### LiRuF6 (R-3): strain normal to the plane as a function of biaxial strain in the (0001) plane

This entry seeks the biaxial strain in the (0001) plane at which LiRuF6 (R-3) has a strain normal to the plane of -0.53 %. A deviation of 0.09 % is accepted. The runs use PBE in Quantum ESPRESSO 7.5. Only the settings -2.4, -1.2, +1.2 and +2.4 % are available for runs.

The first run, at -1.2 %, gives 0.46 %. The value so far is too high. It is known that a crystal that is stretched in a plane usually gets thinner across it. The next setting is chosen on the side this points to. That setting is +2.4 %. It gives -0.90 %. By a linear estimate, the target lies near +1.4 %. The next run uses +1.2 %, which is nearest. It gives -0.47 %. The tolerance is met. The search is complete after three runs.